The aim is to identify, among 9 crystals that contain rubidium, one with a minimum direct gap of 3.54 eV within 0.10 eV, and to this end the candidates are calculated one at a time with GLLB-SC in GPAW 26.7.0. Structural relaxation had been performed earlier with r2SCAN, and the resulting crystal structures were used as they were.

Each candidate's mean atomic mass is available beforehand and is given in the following table.

| candidate | structure | mean atomic mass (u) |
|---|---|---|
| RbIO3 | R3m | 52.1 |
| Rb3Sb | P6_3/mmc | 94.5 |
| Rb4SiO4 | P-1 | 48.2 |
| Rb2SnCl6 | Fm-3m | 55.8 |
| Rb2PdC2 | P-3m1 | 60.3 |
| RbYS2 | R-3m | 59.6 |
| Rb2PbCl6 | Fm-3m | 65.6 |
| Rb2IBrO6 | R3m | 47.4 |
| RbScTi2O6 | I-42m | 32.2 |

Among crystals that contain rubidium, a higher mean atomic mass has mostly gone together with a smaller minimum direct gap in earlier results, which provides a guide for the search. For the first candidate, Rb2PbCl6, the result is 2.81 eV. Since this is too low, a crystal with a lower mean atomic mass is taken next: Rb2SnCl6, with a mean atomic mass of 55.8 u, which gives 4.80 eV. The last two results, joined by a straight line, point to a mean atomic mass of about 62.0 u. The search therefore continues with Rb2PdC2, whose mean atomic mass of 60.3 u is the closest among those left, and obtains 3.52 eV. This is accordingly the crystal that the search set out to find.